Goal: find the pressure at which MoSnS4 (Cmmm) has a lattice parameter c of 3.8597 Å within 0.0010 Å, using r2SCAN calculations in VASP. Runs are possible only at 0, 1, 2 and 3 GPa.

With 0 GPa as the starting point, the value is 3.8808 Å.

It is known that pressure usually shortens the lattice parameters. With the current value too high, that points to 1 GPa, and the run there gives 3.8735 Å.

From the last two results, a straight line suggests roughly 2.9 GPa. The nearest choice is 3 GPa, which gives 3.8602 Å.

The target of 3.8597 Å is met within the tolerance, and the search is complete after three runs.